## Identification of a crystal of prescribed minimum direct gap among crystals that contain lithium

A minimum direct gap of 1.064 eV, within 0.200 eV, was sought among 10 crystals that contain lithium by calculating one candidate at a time with r2SCAN in VASP 6.6.1. The following table gives the mean nearest-neighbour distance of the candidates, taken from earlier calculations.

```
candidate              mean nearest-neighbour distance (Å)
LiZnF3 (Pnma)                                       1.9400
CsLi3S2 (P-3m1)                                     2.4952
LiLaSb2O7 (I-4m2)                                   2.0304
LiHF2 (R-3m)                                        1.3512
CaLi2SiO4 (I-42m)                                   1.8129
LiAlSn (half-Heusler)                               2.7722
CaLi3GaTe4 (P-43m)                                  2.7479
CaLiSb (P4/nmm)                                     2.9673
LiTi2AlO6 (P4/mmm)                                  2.0255
LiSbS3 (R3c)                                        2.4811
```

For crystals that contain lithium, earlier results indicate that the minimum direct gap is mostly smaller where the mean nearest-neighbour distance is larger. This was taken into account when the candidates were chosen. For LiAlSn, the first candidate, the calculation gave 1.571 eV. The target having been exceeded, CaLiSb was chosen for its larger mean nearest-neighbour distance of 2.9673 Å. Its calculation gave 1.198 eV. This crystal was therefore identified as the one sought, after two runs.